The task is to find, among 12 crystals that contain cadmium, a crystal whose formation energy lies within 0.08 eV/atom of −2.07 eV/atom. Candidates are calculated one after the other with PBE in the unnamed code.

The following table lists the mean nearest-neighbour distance of each candidate, taken from earlier calculations.

\begin{tabular}{lr}
\hline
candidate & mean nearest-neighbour distance (Å) \\
\hline
Cd3TeS2 (P-3m1) & 2.8144 \\
Zn2CdSb2P4 (P-42m) & 2.6025 \\
Cd3Ge3Te5S (Pmmm) & 2.9328 \\
YCd4SbS4 (P4/mmm) & 2.7352 \\
InTl3CdAs4Se (R3m) & 2.7073 \\
Zn3Cd3TeSe3S2 (P31m) & 2.4910 \\
NbVZnCdO7 (P1) & 1.8308 \\
CdHg2S3 (Cmc2\_1) & 2.5746 \\
Mg12In2CdAg (I4/mmm) & 3.1082 \\
Be3CdO4 (Amm2) & 1.6737 \\
Zn3Cd2PbSe6 (Cm) & 2.5567 \\
Cd5TeSe3S (Imm2) & 2.6755 \\
\hline
\end{tabular}

The search is guided by earlier results for crystals that contain cadmium, in which those with a larger mean nearest-neighbour distance mostly also have a higher formation energy.

1. Cd3TeS2 is calculated first. Its formation energy is −0.41 eV/atom.
2. With the value too high, a candidate with a smaller mean nearest-neighbour distance follows. NbVZnCdO7, whose mean nearest-neighbour distance is 1.8308 Å, gives −2.08 eV/atom.

The search ends here, as this crystal is the one that was looked for.